For Si7Ge (P-43m), the biaxial strain in the (001) plane is to be found at which the mean nearest-neighbour distance equals 2.359 Å within 0.001 Å. Runs are made with Tersoff in LAMMPS 22 Jul 2025. The available settings are restricted to -2.25, -1.5, -0.75 and 0 %.

The initial run is carried out at -0.75 % and gives 2.353 Å. Because stretching a crystal usually moves its atoms apart, a value that is too low indicates on which side the search should continue. Accordingly, 0 % is tried next, and 2.359 Å is obtained. With this result inside the tolerance, the search is complete after two runs.